# Which biaxial strain in the (001) plane brings the band gap of MnO2 (Pnma) to its target value

Using PBE in VASP 6.6.1, we searched for the biaxial strain in the (001) plane that brings the band gap of MnO2 (Pnma) to 0.818 eV, with a tolerance of 0.006 eV. Only the settings -3, -1.5, 0, +1.5 and +3 % were available for runs, and no values between them have been computed.

Our starting point was -1.5 %, where the calculation gave 0.765 eV.

Since the value was below the target and one run alone gave no indication of direction, we tried +1.5 % next and obtained 0.821 eV.

This lies within the tolerance, so the search ended here after two runs.